At which biaxial strain in the (0001) plane does the minimum direct gap of SiO2 (P3_221) come to 6.27 eV, to within 0.01 eV? This is answered here by LDA calculations using SIESTA 5.4.2. No settings other than -1.6, -0.8, 0, +0.8 and +1.6 % are available for runs.

Starting at 0 %, the calculation yields 6.33 eV. Too high a value is obtained, and with one run alone the direction cannot be judged. A second run at −1.6 % gives 6.38 eV. The last two runs, joined by a straight line, put the target at roughly +1.92 %. The run is made at +1.6 %, the nearest available setting, and gives 6.23 eV. A linear estimate from the last two results places the target near +0.75 %. The closest setting available is +0.8 %, which yields 6.27 eV. The target of 6.27 eV is thus reached within the tolerance, and the search ends here.

All runs are summarised in the following table, in chronological order.

| strain (%) | minimum direct gap (eV) |
|---|---|
| 0 | 6.33 |
| −1.6 | 6.38 |
| 1.6 | 6.23 |
| 0.8 | 6.27 |